We searched 14 crystals of four elements for a crystal whose longitudinal speed of sound equals 9.999 km/s to within 0.200 km/s, calculating one candidate at a time with MACE-MPA-0+D3(BJ) in MACE 0.3.16.

The mean atomic mass was already known for every candidate and is listed below.

```
candidate,structure,mean atomic mass (u)
SrCaHf2O6,P4/mmm,58.07
SrTi2SnO6,Fm-3m,39.81
Mg4HfSiO8,F-43m,30.84
CuSiSbS,R3m,61.36
GaIn4Sb2As3,Cm,99.73
Al4GaIn5P10,Pm,53.07
ScAlIn2N4,P-42m,44.70
Ba2TiSiO6,Fm-3m,44.66
Au2HgSiTe4,I-42m,141.63
ZnCdBi4O12,Pm,66.98
ZnCd2Te2S,P3m1,96.24
Zr2GeSnO8,I-42m,41.81
ScAlB2N4,P-42m,18.70
CuSiAsS,R3m,49.65
```

Candidates were selected using the trend found earlier for crystals of four elements: a higher mean atomic mass mostly came with a lower longitudinal speed of sound.

1. The first candidate was GaIn4Sb2As3, for which the longitudinal speed of sound came out as 3.740 km/s.
2. The result was too low, so a crystal with a lower mean atomic mass was chosen next: ScAlB2N4, with a mean atomic mass of 18.70 u. It gave 10.007 km/s.

This matched the target of 9.999 km/s within the tolerance, so this crystal was the one being looked for.